For FeS2 (Pa-3), the goal is a shortest interatomic distance of 2.134 Å, with a tolerance of 0.001 Å. The setting to vary is the pressure, and each run is an r2SCAN calculation in the unnamed plane-wave code. The available runs cover -2, -1, 0, 1.5, 2.1, 3, 5, 7.5 and 10 GPa and nothing in between.

A first run at 0 GPa returns 2.152 Å. It is known that pressure usually brings the atoms closer together. With the current value too high, the search moves to 1.5 GPa and obtains 2.148 Å.

The last two results, joined by a straight line, suggest about 6.75 GPa. At 7.5 GPa, the nearest setting on offer, the value is 2.134 Å. This lies close enough to the target to end the search.